This section reports on a search for the biaxial strain in the (10-10) plane at which ScAlInN3 (P3m1) attains a volume per atom of 10.16 Å³, with a tolerance of 0.02 Å³. All runs use LDA in VASP. Runs are possible at -2.25, -1.5, -0.75 and 0 % and at no other settings.

The initial run was made at −0.75 % and produced 10.36 Å³.

It is established that stretching a crystal usually gives it more volume. Given that the value so far is too high, the next setting to examine is −1.5 %, and its result is 10.26 Å³.

A linear estimate from the last two results places the target at about −2.25 %. The run was made at −2.25 %, the closest setting available, and yielded 10.16 Å³.

This lies within the tolerance of the target, and the search is concluded after three runs.